Calculations with r2SCAN in the unnamed code were made to find at which pressure the product of resistivity and mean free path of Al3Pt2 (P-3m1) would come to 16.651 ×10⁻¹⁶ Ω m², with a tolerance of 0.050 ×10⁻¹⁶ Ω m². Calculations could be performed at 0, 5, 10 and 20 GPa, and at these settings alone.

Starting at 0 GPa, the calculation gave 17.282 ×10⁻¹⁶ Ω m². The first run used the extreme setting at one end of the available range, and its value was already too high. Only settings on one side of it could therefore bring the value down, and the next run used 5 GPa, which gave 16.954 ×10⁻¹⁶ Ω m². A straight line through the two most recent runs met the target at roughly 9.6 GPa. Since 10 GPa was the nearest available setting, it was taken next. It gave 16.665 ×10⁻¹⁶ Ω m². The result was therefore close enough to the target of 16.651 ×10⁻¹⁶ Ω m², and no further runs were made.